Problem: at which pressure does the band gap of Sr2ZrTiO6 (I4/m) reach 2.79 eV, within 0.01 eV? We answer this with calculations using PBEsol in VASP. Only the settings 0, 1.5, 3 and 6 GPa are available for the calculations.

Step 1: run at 1.5 GPa. The value is 2.70 eV. That is too low. A single point does not show the trend. A run at 0 GPa gives 2.67 eV. From the last two points, a straight line predicts the target at roughly 6.0 GPa. We choose 6 GPa, which is closest. The result is 2.79 eV. The tolerance is met. The search took three runs.